# Target effective electron mass: a search through crystals that contain aluminium

Which of 10 crystals that contain aluminium reaches an effective electron mass of 0.26 mₑ? A deviation of up to 0.05 mₑ is accepted. The candidates are calculated one after the other, using PBE in VASP.

Input data: the band gap of each candidate, from earlier calculations.

```
candidate       structure  band gap (eV)
Al3GaIn4As2P6          Pm            0.4
Al5GaN6              P3m1            3.3
AlInCu2O4            Pnnm            1.0
Al5GaSb5P              Pm            0.4
SrHfAl6O12             C2            3.4
Al3BP4                 Cm            0.8
ScAl2GaN4              Cm            2.9
LuNb2AlO8              Cm            3.2
Li2Al2Si3GeO12         P1            4.5
Sr2Al3InS8             Pm            3.0
```

Among crystals that contain aluminium, a larger band gap mostly goes with a larger effective electron mass. Earlier results show this. The search uses it as a guide. Run 1: Li2Al2Si3GeO12. Result: 0.52 mₑ. Since the value is too high, SrHfAl6O12 follows. Its band gap of 3.4 eV is smaller. The calculation gives 0.62 mₑ. The result for SrHfAl6O12 moved away from the target. This goes against the rule of thumb. The band gap is not all that counts. Since the value is too high, ScAl2GaN4 follows. Its band gap of 2.9 eV is smaller. The calculation gives 0.28 mₑ. The condition is fulfilled by this crystal. No further candidates are examined.